**AlRu (CsCl type): setting the density by changing the biaxial strain in the (110) plane**

For AlRu (CsCl type), the biaxial strain in the (110) plane is changed until the density is 8.251 g/cm³, within 0.020 g/cm³. All runs are done with HSE06 in the unnamed plane-wave code. Only the values -1.5, -0.75, 0, +0.75 and +1.5 % can be sampled in the calculations.

We start at +1.5 %. The result is 7.953 g/cm³. The value so far is too low. We know that stretching a crystal usually lowers its density. The next run therefore used +0.75 %. It gave 8.029 g/cm³.

From a straight line through the last two points, the target lies at about −1.44 %. The run at −1.5 % gives 8.259 g/cm³. This value is close enough to the target. The search is complete after three runs.